## Search among single layers for a specified electron affinity

Calculations with HSE03 in VASP were performed for one candidate at a time, in order to identify among 9 single layers one whose electron affinity is 3.8 eV, within 0.1 eV. Prior to these calculations, the structures were relaxed with r2SCAN. The following table gives the band gap of the candidates, taken from earlier calculations.

```
candidate  band gap (eV)
GaIn5Te6           1.942
Hf2Se3S            1.237
Ga2InTe3           2.015
ZrSeS              1.379
SnSeS              1.545
Sn3Se2S4           1.883
InTe               1.951
ZrSn2S6            1.652
ZrSn2Se5S          0.923
```

Earlier results for single layers show that those with a larger band gap mostly have a smaller electron affinity. This relation was used to guide the choice of candidates. The first candidate is Sn3Se2S4, whose electron affinity was calculated as 5.1 eV. A crystal with a larger band gap was needed after this high value, and Ga2InTe3, at 2.015 eV, was calculated, giving 3.6 eV. A straight line through the last two results places the target at a band gap of about 1.997 eV. Of the remaining candidates, InTe comes nearest (1.951 eV), and it gave 3.8 eV. The result matches the target of 3.8 eV, and the search among the crystals was ended.